# Exercise: finding a target effective hole mass among crystals of space group Cmcm

Using VASP with r2SCAN, we calculate the effective hole mass of 13 crystals of space group Cmcm, one at a time, looking for a value of 6.501 mₑ within 0.100 mₑ.

From previous calculations we already know the band gap of each candidate. These values are collected in the following table.

| candidate | band gap (eV) |
|---|---|
| NaBr | 4.53 |
| VAlO4 | 3.48 |
| Li2SeO4 | 4.37 |
| CaTeO4 | 2.95 |
| Ta3N5 | 1.58 |
| CsLuCdTe3 | 1.91 |
| ZrAl2O5 | 5.32 |
| BaZr2PbO6 | 3.48 |
| Te6Br2O11 | 3.00 |
| TlAgTe | 0.71 |
| K2CuSb | 1.34 |
| K2SeOF4 | 5.62 |
| Sc3AlGaN5 | 0.76 |

In earlier results for crystals of space group Cmcm, crystals with a larger band gap have usually had a larger effective hole mass. The search makes use of this trend.

For Ta3N5, the first candidate, the calculated effective hole mass is 0.554 mₑ. The value lies below the target, and the next choice is therefore ZrAl2O5, with a larger band gap of 5.32 eV. Its result is 1.183 mₑ. Since the value is too low, we try K2SeOF4, whose band gap is larger at 5.62 eV. The result is 6.440 mₑ. The search ends with K2SeOF4, whose value of 6.440 mₑ is within the tolerance.